Finding the pressure that gives Ni3Pd (Fm-3m) the wanted Fermi velocity

For Ni3Pd (Fm-3m), the Fermi velocity should come to 2.139 ×10⁵ m/s, within 0.007 ×10⁵ m/s, and the task is to find the pressure that does this. Calculations are made with LDA in FLEUR. These calculations start from structures relaxed earlier with PBE. The setup allows runs at 0, 2.5, 5 and 7.5 GPa, with no settings in between or beyond these.

Starting at 0 GPa, the calculation gives 2.101 ×10⁵ m/s. The starting point was the extreme setting, and the value it produced was too low. Because no setting lies further out, the remaining candidates are all on one side. Running 5 GPa gives 2.185 ×10⁵ m/s. Linearly, the last two runs point to about 2.3 GPa. The run at 2.5 GPa, as close as the settings allow, gives 2.142 ×10⁵ m/s. That is close enough to the target of 2.139 ×10⁵ m/s, and the search stops after three runs.

Below is the full list of these runs, in the order in which they were run.

| pressure (GPa) | mean Fermi velocity (×10⁵ m/s) |
|---|---|
| 0 | 2.101 |
| 5 | 2.185 |
| 2.5 | 2.142 |